Task: find the thickness of a hydrogen-capped film with (100) faces at which the electron affinity of SiGe (Pmma) reaches 2.91 eV, within 0.03 eV. Calculations with HSE06@PBE in GPAW 26.7.0 answer this. These calculations used structures already relaxed with PBE. At 4, 5.9, 7.9 and 9.9 Å a run is possible, and at no other setting.

Run one: 9.9 Å, giving 3.19 eV.

Already at an end of the range, the first run gave a value that is too high. That leaves settings on one side only. Next is 5.9 Å, which gives 2.91 eV.

Here the search ends, since the result is within the tolerance.